For LiHF2 (R-3m), we search for the biaxial strain in the (11-20) plane that gives a band gap of 9.010 eV within 0.020 eV. The runs use rSCAN in VASP. Calculations are available only at 0, +1.5, +3 and +4.5 %.

The search begins at +3 %, with a result of 8.852 eV.

This falls short of the target. A single run gives no direction. At +1.5 %, the result is 9.001 eV.

The tolerance is met, and the search ends here.